### Selection by longitudinal speed of sound among crystals of space group Pm-3m that contain nitrogen

The search concerns which of 13 crystals of space group Pm-3m that contain nitrogen has a longitudinal speed of sound of 6.9 km/s to within 0.1 km/s. Candidates are evaluated one by one using PBE in VASP. The following table gives the mean atomic mass of each candidate, which is known in advance.

```json
[
  {"candidate": "Sc4SeN3", "mean atomic mass (u)": 38},
  {"candidate": "YIn3N4", "mean atomic mass (u)": 61},
  {"candidate": "Sc4CN3", "mean atomic mass (u)": 29},
  {"candidate": "Zr4CN3", "mean atomic mass (u)": 52},
  {"candidate": "Ta4C3N", "mean atomic mass (u)": 97},
  {"candidate": "Y4PN3", "mean atomic mass (u)": 54},
  {"candidate": "Zr4C3N", "mean atomic mass (u)": 52},
  {"candidate": "TcN", "mean atomic mass (u)": 56},
  {"candidate": "TlMo3N", "mean atomic mass (u)": 101},
  {"candidate": "ZrHf3N4", "mean atomic mass (u)": 85},
  {"candidate": "Ca3GeN", "mean atomic mass (u)": 41},
  {"candidate": "LuY3N4", "mean atomic mass (u)": 62},
  {"candidate": "Nb4CN3", "mean atomic mass (u)": 53}
]
```

Candidates are selected on the basis that, for crystals of space group Pm-3m that contain nitrogen, earlier results mostly link a higher mean atomic mass with a lower longitudinal speed of sound.

Sc4CN3 is calculated first and gives 9.4 km/s. The result lies above the target, and the next candidate is therefore ZrHf3N4, whose mean atomic mass is higher at 85 u. A value of 6.3 km/s is obtained. A lower mean atomic mass is sought next because the value is too low, and LuY3N4, with a mean atomic mass of 62 u, gives 6.8 km/s. The target of 6.9 km/s is thus met by this crystal, and no further candidates were examined.